# Determination of the strain along [001] under uniaxial stress at which Rb2GeSe3 (C2/m) attains a target volume per atom

We searched for the strain along [001] under uniaxial stress that brought the volume per atom of Rb2GeSe3 (C2/m) to 33.20 Å³, within 0.02 Å³, using PBEsol calculations performed with GPAW. The grid of settings comprised -2.4, -1.6, -0.8 and 0 % only.

At 0 %, the initial calculation yielded 33.67 Å³. The result was too high. It is known that stretching a crystal usually gives it more volume. The search therefore moved to −1.6 %, and this run gave 33.35 Å³. A linear estimate from the last two runs placed the target near −2.35 %, so the next run was made at −2.4 %, the closest available setting. It gave 33.19 Å³. This agreed with the target of 33.20 Å³ within the tolerance, and no more runs were needed after three runs.